Among 8 crystals of four elements, is there one whose minimum direct gap comes to 4.41 eV, within 0.05 eV? The minimum direct gap of each candidate is worked out in turn, using RS-DDH in the unnamed plane-wave code. Before any of these values were calculated, the structures were relaxed using r2SCAN. The table below gives the mean atomic mass, already known, for each of the candidates.

| candidate | structure | mean atomic mass (u) |
|---|---|---|
| TaNbAg2O6 | R3 | 58.56 |
| Cs2BiSbO4 | C2 | 82.57 |
| Na2TaNbO6 | R3 | 41.58 |
| TaNbH2O6 | R3 | 37.19 |
| Li2TaNbO6 | R3 | 38.37 |
| K2TaNbO6 | R3m | 44.80 |
| K2BiSbO4 | C2 | 59.12 |
| Ag2BiSbO4 | C2 | 76.31 |

Looking at earlier results for crystals of four elements, a higher mean atomic mass generally comes with a smaller minimum direct gap. This trend, limited to crystals of four elements, shapes the search.

We start with K2TaNbO6, which gives 3.97 eV. That is too low, so the next candidate should have a lower mean atomic mass: TaNbH2O6, with 37.19 u. It gives 4.42 eV. This crystal is the one the search set out to find.